The question is which biaxial strain in the (10-10) plane brings the mean nearest-neighbour distance of Al3SbAs2 (P3m1) to 2.4989 Å, within 0.0009 Å. Calculations with r2SCAN+rVV10 in VASP answer it. The available settings are 0, +0.5, +1 and +1.5 %. No others can be run.

At 0 %, the first result is 2.4869 Å. So far the result is too low. Since stretching a crystal usually moves its atoms apart, the next setting is +1 %. It gave 2.4990 Å. This matches the target within the tolerance. The search ends here. Between the runs, the value 2.4989 Å would fall at roughly +0.992 %.